Determination of the biaxial strain in the (001) plane that gives ZrTiV2Co4Si4 (Pm) a specified strain normal to the plane

This memo describes a search for the biaxial strain in the (001) plane at which ZrTiV2Co4Si4 (Pm) has a strain normal to the plane of 1.564 %, with a tolerance of 0.200 %. The calculations use PBE in VASP 6.6.1. Only the following settings can be evaluated: -2, -1, +1 and +2 %.

A first calculation at -1 % yields 0.811 %. With the result too low, the next setting is chosen on the side indicated by physics: a crystal that is stretched in a plane usually gets thinner across it. The run at -2 % returns 1.674 %. This satisfies the tolerance, and the search is concluded.